# Search among crystals that contain copper for a target effective hole mass

To identify a crystal with an effective hole mass of 0.40 mₑ (tolerance 0.09 mₑ) among 10 crystals that contain copper, candidates were calculated sequentially with r2SCAN in VASP.

Values of minimum direct gap for each candidate, from earlier calculations, are listed below.

```
candidate   structure  minimum direct gap (eV)
K3Cu3As2         R-3m                    1.478
CuBiNF           P3m1                    0.834
MgCu2GeSe4      I-42m                    0.455
GaCuSe2         I-42d                    0.560
Cu5Au3O4           C2                    0.496
NaCuO          I4/mmm                    1.742
K2CuSb           Cmcm                    1.496
CuSiBiS           R3m                    0.723
Al2CuAuSe4        I-4                    1.062
CdCu2SnS4       I-42m                    0.314
```

The selection uses a trend from earlier results for crystals that contain copper: where the minimum direct gap is larger, the effective hole mass is mostly larger.

Starting with CuBiNF, the result is 2.50 mₑ. Too high. Moving to a smaller minimum direct gap, the next run is CdCu2SnS4 (minimum direct gap 0.314 eV), with a result of 0.21 mₑ. From a straight line through the two most recent results, the target lies at a minimum direct gap of about 0.357 eV. The next run is therefore MgCu2GeSe4 (minimum direct gap 0.455 eV), giving 0.25 mₑ. Below target. Next is Cu5Au3O4, with a larger minimum direct gap (0.496 eV). Result: 0.42 mₑ. This is the required crystal. The search is complete after four runs.